Which of the films that contain antimony reaches a given surface energy

Among 11 films that contain antimony, we look for one with a surface energy of 0.54 J/m² within 0.03 J/m², calculating the surface energy with PBEsol in GPAW for one candidate at a time. Earlier calculations give the mean nearest-neighbour distance of each candidate, as the following table lists.

```
candidate          crystal structure    film  mean nearest-neighbour distance (Å)
Rb2SbCl6(111)                  Fm-3m  17.5 Å                                 2.73
Al2SbP(11-20)                   P3m1   8.2 Å                                 2.42
Ga2InSb3(11-20)                 P3m1   4.4 Å                                 2.64
ZnSnSb2(110)                   I-42d   4.5 Å                                 2.65
MgGeSb2(11-20)                  P3m1   8.9 Å                                 2.63
In2SbAs(11-20)                  P3m1   6.7 Å                                 2.67
TiFeSb(110)             half-Heusler  10.4 Å                                 2.44
GaInSb2(11-20)                   R3m   8.9 Å                                 2.69
AlGa2Sb2As(11-20)               P3m1   8.5 Å                                 2.55
GaIn2Sb3(100)                   Imm2   6.8 Å                                 2.71
GaPt2Sb(100)                  Pmn2_1   3.8 Å                                 2.55
```

Earlier results establish a rule that holds for films that contain antimony: as the mean nearest-neighbour distance rises, the surface energy mostly falls. This rule steers the search.

We calculate Ga2InSb3(11-20) first and obtain 0.41 J/m².

This is too low, so we turn to a crystal with a smaller mean nearest-neighbour distance: MgGeSb2(11-20), with 2.63 Å, which gives 0.28 J/m².

The result for MgGeSb2(11-20) moves away from the target, against the rule of thumb, so the mean nearest-neighbour distance does not decide the matter on its own. Since the result is too low, the next candidate has a smaller mean nearest-neighbour distance. We choose AlGa2Sb2As(11-20) (2.55 Å) and obtain 0.56 J/m².

This crystal is the one the search looks for, so it ends here.